The aim here is to find the biaxial strain in the (0001) plane that gives CdSiN2 (R3m) a density of 5.858 g/cm³ within 0.008 g/cm³. All calculations were done with PBEsol in VASP. Only -1, -0.5, 0, +0.5 and +1 % can be used as settings.

Starting at 0 %, I obtain 5.766 g/cm³. I found the value to be too low. As stretching a crystal usually lowers its density, the next setting to try was −0.5 %, and it gave 5.809 g/cm³. A straight line through the last two runs reaches the target at about −1.07 %. The nearest available setting is −1 %, which gives 5.853 g/cm³. That is close enough to the target of 5.858 g/cm³, and no further runs were needed.